Goal: among 14 crystals that contain barium, a crystal with a volume per atom of 22.42 Å³ (within 2.00 Å³). Each candidate was run singly with PBE in the unnamed plane-wave code.

The table gives the known mean atomic mass of every candidate.

```
candidate	mean atomic mass (u)
Ba2W3 (Pm-3m)	165.2
BaZnH4 (P4/mmm)	34.5
Rb4BaSe3 (I4/mcm)	89.5
BaScC2 (Cmcm)	51.6
Ba2Ca (P6/mmm)	104.9
BaZn3 (Cu3Au type)	83.4
BaO (rock salt)	76.7
BaTe (R3m)	132.5
BaC5 (P6/mmm)	32.9
BaZr2O5 (Cmcm)	50.0
BaS (P6_3/mmc)	84.7
Ba2Y (antifluorite)	121.2
BaPdF3 (P6_3/mmc)	60.1
BaP (P6/mmm)	84.2
```

The next candidate was chosen using earlier results for crystals that contain barium, in which a higher mean atomic mass mostly came with a larger volume per atom. A first calculation on Ba2W3 gave a volume per atom of 26.81 Å³. Too high, so a crystal with a lower mean atomic mass was taken next: BaTe (mean atomic mass 132.5 u). It gave 44.45 Å³. Against the rule of thumb, the value for BaTe moved further from the target. So the mean atomic mass was not the only factor, and the search continued. Since the value was too high, the next candidate needed a lower mean atomic mass. BaZn3, at 83.4 u, was run and gave 27.20 Å³. A straight line through the last two results put the target at a mean atomic mass of about 69.8 u. Of those left, BaO came nearest (76.7 u) and gave 21.64 Å³. The value fell within the tolerance, so the search ended with this crystal.